**Search among crystals of space group P3m1 that contain sulfur for a target mean nearest-neighbour distance**

Which of 11 crystals of space group P3m1 that contain sulfur has a mean nearest-neighbour distance of 2.3178 Å, within 0.0100 Å? The mean nearest-neighbour distance is calculated with r2SCAN+D3(BJ) in VASP, one candidate at a time.

The candidates and their known mean atomic mass are as follows.

| candidate | mean atomic mass (u) |
|---|---|
| AlSnPS | 52.18 |
| GeSeS | 61.22 |
| Mo2TeSe2S | 84.92 |
| ReW3Se3S5 | 94.58 |
| Re2Mo2Se7S | 95.76 |
| ZrHf4Se8S2 | 100.07 |
| W2MoS6 | 72.89 |
| AlSiPS | 29.53 |
| Ti2Sn2SeS7 | 53.05 |
| ZrSnSe3S | 79.82 |
| AlGePS | 40.66 |

For crystals of space group P3m1 that contain sulfur, earlier results link a higher mean atomic mass to a larger mean nearest-neighbour distance in most cases. The choice follows this rule.

1. Starting with ReW3Se3S5 gives a mean nearest-neighbour distance of 2.4328 Å.
2. Too high. Next is a crystal with a lower mean atomic mass: W2MoS6, at 72.89 u. It gives 2.4035 Å.
3. This is too high, so the next candidate has a lower mean atomic mass: Ti2Sn2SeS7, with 53.05 u. It gives 2.5082 Å.
4. The result for Ti2Sn2SeS7 moved away from the target, against the rule of thumb, so mean atomic mass is not all that counts. Because the result is too high, AlSiPS is calculated next, as its mean atomic mass of 29.53 u is lower. It gives 2.2800 Å.
5. Following a linear estimate, the target should lie at a mean atomic mass of about 33.43 u. No remaining crystal is closer to this than AlGePS, at 40.66 u. Its result is 2.3180 Å.

This is within the tolerance, and the search stops at this crystal after five runs.